The density of states near the Fermi level of V3Ge (Pm-3n) was to be brought to 1.399 states/eV per atom, within 0.020 states/eV per atom, by choice of the biaxial strain in the (001) plane. The runs used r2SCAN+rVV10 in VASP. The crystal structures had been relaxed with r2SCAN beforehand. The set of settings was fixed in advance at -4.5, -3, -1.5 and 0 %, so runs could be made at these values only.

At -3 %, the first run gave 1.100 states/eV per atom. The result fell short of the target, but a single run gave no direction. A second run at -4.5 % gave 0.937 states/eV per atom. From the last two runs, a linear estimate pointed to about -0.2 %. At 0 %, the nearest setting available, the result was 1.410 states/eV per atom. With this the target was reached within the tolerance. The search took three runs in total.